**Choosing the pressure at which Ir (fcc) attains a required Drude plasma energy**

This section looks for the pressure at which the Drude plasma energy of Ir (fcc) comes to 10.44 eV (to within 0.01 eV). The calculations use PBEsol in FLEUR. Before these calculations, the structures were relaxed with PBE. The choice of settings is limited to 0, 1.5, 3 and 4.5 GPa, and no further values can be calculated.

Starting at 0 GPa, we obtain 10.40 eV. With the first run already at an end of the range and its value too low, there was just one direction left to go. Moving that way to 3 GPa gave 10.48 eV. The last two points, joined by a straight line, reach the target at about 1.5 GPa. The closest available setting, 1.5 GPa, gives 10.44 eV. Since this is close enough to 10.44 eV, the search ends at this point.